**The electron affinity of films that contain selenium and the choice of a suitable crystal**

From 9 films that contain selenium, a crystal is to be identified whose electron affinity is 5.363 eV, within 0.060 eV. The electron affinity is obtained one candidate at a time from r2SCAN+rVV10 calculations in the unnamed code. Prior to the calculations, each crystal structure had been relaxed with r2SCAN. The band gap of each candidate is known from earlier calculations and is listed below.

\begin{tabular}{lrrr}
\hline
candidate & crystal structure & film & band gap (eV) \\
\hline
GaInAg2Se4(100) & I-4 & 15.0 Å & 0.65 \\
Cu2GeSe3(010) & Cc & 17.9 Å & 0.25 \\
CdHg2Te2Se(11-20) & P3m1 & 4.6 Å & 1.76 \\
FeAsSe(100) & P2\_1/c & 10.7 Å & 0.27 \\
Zn2CdHg3Se3S3(10-10) & P31m & 6.2 Å & 2.04 \\
BeAg2SnSe4(100) & I-4 & 5.9 Å & 0.20 \\
Zn2SeS(11-20) & P3m1 & 9.7 Å & 2.69 \\
Cd2Hg3Te3Se2(010) & Cm & 9.2 Å & 1.16 \\
MgZnSe2(10-10) & R-3m & 4.4 Å & 0.30 \\
\hline
\end{tabular}

Among films that contain selenium, the electron affinity has in earlier results mostly fallen as the band gap rises, and the search is guided accordingly.

1. The first candidate is Zn2CdHg3Se3S3(10-10), whose electron affinity comes out as 4.160 eV.
2. As the value falls short of the target, the next candidate should have a smaller band gap. This is MgZnSe2(10-10), at 0.30 eV, which gives 4.290 eV.
3. To raise the result, the search moves to a smaller band gap: BeAg2SnSe4(100), with 0.20 eV, gives 5.321 eV.

As this agrees with the target value of 5.363 eV within the tolerance, this crystal is the one sought.